The aim is to find the biaxial strain in the (001) plane at which SiPbO3 (cubic perovskite) has a maximum zone-centre phonon frequency without LO shift of 598.1 cm⁻¹, within 9.0 cm⁻¹. Method: PBEsol in the unnamed code. The search is limited to -4.5, -3, -1.5 and 0 %, as runs at other settings are not possible.

The search starts at 0 %, with a result of 552.2 cm⁻¹. Starting at the extreme setting left a value that is too low. Every remaining setting lies on one side. The next run uses -3 % and gives 653.2 cm⁻¹. A linear estimate from the last two runs puts the target near -1.4 %. The closest setting, -1.5 %, gives 595.5 cm⁻¹. That result is close enough to 598.1 cm⁻¹. The search stops after three runs.